The mean nearest-neighbour distance of KCl (rock salt) should reach 3.121 Å, within 0.007 Å. The share of K replaced by Rb needed for this is found from PBEsol calculations in VASP. Calculations are available only at the following settings: 0, 25, 50, 75 and 100 %.

The first run, at 100 %, gives 3.272 Å. A value that is too high at an extreme setting leaves one direction open. The search moves to 75 %, which gives 3.240 Å. Moving further in the same direction, the run at 50 % gives 3.205 Å. The last step went the right way but not far enough, so the next run is at 0 %. It gives 3.124 Å. The value falls inside the tolerance around the target, 3.121 Å, and the search ends.

The following table gives every run in order of execution.

| share replaced (%) | mean nearest-neighbour distance (Å) |
|---|---|
| 100 | 3.272 |
| 75 | 3.240 |
| 50 | 3.205 |
| 0 | 3.124 |